**Which of the crystals that contain sulfur has the required mean nearest-neighbour distance**

Which of 13 crystals that contain sulfur has a mean nearest-neighbour distance of 2.436 Å, within 0.020 Å? To answer this, we calculate the mean nearest-neighbour distance of one candidate after another with LDA in the unnamed code. Each candidate's mean atomic mass is known already, and the table below lists it.

```
candidate            mean atomic mass (u)
PbSbS2 (P6_3/mmc)                   98.27
CoSb6S2 (P-62m)                     94.85
Hg6TeSe3S2 (P3m1)                  136.01
NbMo3Se2S6 (P3m1)                   60.92
Pb3TeS2 (I4/mmm)                   135.55
Ge2SeS3 (R-3m)                      53.40
Hf2Se3S (P3m1)                     104.33
RbTiSeS (Pmm2)                      61.09
Zn5CdS3O3 (P3m1)                    48.62
In2SiS (R3m)                        72.45
Sn2Pb2Se3S (I4/mmm)                115.10
TaSnS4 (P2/m)                       71.32
MgSnTeS (R3m)                       75.67
```

The choice is guided by a tendency seen in earlier results for crystals that contain sulfur: a higher mean atomic mass mostly goes with a larger mean nearest-neighbour distance.

The first calculation, for MgSnTeS, yields a mean nearest-neighbour distance of 2.794 Å. This is too high, so a crystal with a lower mean atomic mass is taken next: Zn5CdS3O3, with a mean atomic mass of 48.62 u. It gives 2.051 Å. Joining the last two results by a straight line, we expect the target at a mean atomic mass of roughly 62.64 u. Among the candidates left, RbTiSeS (61.09 u) is nearest, and its result is 2.536 Å. The last two results suggest, on a straight line, a mean atomic mass of about 58.52 u. We therefore calculate NbMo3Se2S6, whose mean atomic mass of 60.92 u is the closest remaining, and obtain 2.418 Å. This crystal is therefore the one sought, and the search ends here.